## A search over the pressure for a wanted volume per atom of HfSnS4 (Cmmm)

At which pressure does the volume per atom of HfSnS4 (Cmmm) reach 22.54 Å³, within 0.02 Å³? This is answered by calculations with PBEsol in SIESTA. Within this protocol, a run can be made at each of 0, 0.5, 1 and 1.5 GPa, and at no setting outside this list.

At 1.5 GPa, the starting point, the calculation gives 22.26 Å³. So far the result is too low. It is known that pressure lowers the volume per atom. The search therefore continues with 1 GPa, and the calculation returns 22.39 Å³. The last two runs, joined by a straight line, point to roughly 0.42 GPa. The closest setting that can be used is 0.5 GPa, and it yields 22.53 Å³. The deviation from the target is now within the tolerance. The search therefore ends after three runs.